The question here is at which uniaxial strain along x the volume per atom of PtS (P4_2/mmc) reaches 18.86 Å³, within 0.03 Å³. We answer it with PBEsol calculations in the unnamed code. The settings available for a run are 0, +0.6, +1.2, +1.8, +2.4 and +3 %, and nothing in between.

Running at +1.2 % first, we obtain 18.54 Å³. The current result is too low. It is known that stretching a crystal usually gives it more volume, so the search continues with +2.4 %. This gives 18.76 Å³. The last two results, joined by a straight line, point to about +2.95 %. Running at the nearest available setting, +3 %, gives 18.87 Å³. Since the value is within the tolerance, the workflow stops at this point.

Here is the full list of runs described above, from first to last.

| strain (%) | volume per atom (Å³) |
|---|---|
| 1.2 | 18.54 |
| 2.4 | 18.76 |
| 3 | 18.87 |